We have 12 crystals of space group P31m. We want one with a density of 6.344 g/cm³, give or take 0.100 g/cm³. Each candidate is calculated separately with r2SCAN in GPAW 26.7.0. We already know the mean atomic mass of each candidate. They are shown in the table below.

| candidate | mean atomic mass (u) |
|---|---|
| Ca6Sb3Br2Cl | 67 |
| Mg3ZnCd2Te6 | 94 |
| Si6GeC5 | 25 |
| Ca6As3Br2Cl | 55 |
| Cd3Te2S | 104 |
| SiGe8Sn3 | 80 |
| Al6As3PN2 | 37 |
| Zn3CdHg2Te3Se3 | 111 |
| Ca6P3Br2Cl | 44 |
| TaNb2Cr3N6 | 51 |
| Al5GaN6 | 24 |
| Ca6Bi3Br2Cl | 89 |

We can use earlier results for crystals of space group P31m. In these, a higher mean atomic mass usually comes with a higher density. So the mean atomic mass helps us choose.

1. First we calculate Al6As3PN2. The result is 3.510 g/cm³.
2. This result is too low. So we pick a crystal with a higher mean atomic mass. We choose Ca6Bi3Br2Cl, whose mean atomic mass is 89 u. It gives 3.999 g/cm³.
3. The result is below what we want. We turn to Zn3CdHg2Te3Se3, which has a higher mean atomic mass of 111 u. Its calculation gives 6.396 g/cm³.

That is a match. The crystal meets the target of 6.344 g/cm³, and the search ends after three runs.